Using LDA in GPAW 26.7.0, I searched for the pressure at which InAlSb2 (P-4m2) has a minimum direct gap of 1.082 eV, within 0.009 eV. The available runs are at 0, 2, 4 and 8 GPa, and computing at any other setting was not possible.

At 0 GPa, the first calculation comes out at 0.609 eV. With the first run at the end of the range already too low, the search could only move one way. Running 2 GPa gave 0.848 eV. From a linear estimate through the last two runs, the target should be near 4.0 GPa. The closest available setting, 4 GPa, gives 1.055 eV. That moved the right way but not far enough, so the next run is at 8 GPa, further on. It gives 1.077 eV. Close enough: the result is within tolerance, and four runs were needed in total.

The full list of runs, kept in the order they were carried out, is below.

| pressure (GPa) | minimum direct gap (eV) |
|---|---|
| 0 | 0.609 |
| 2 | 0.848 |
| 4 | 1.055 |
| 8 | 1.077 |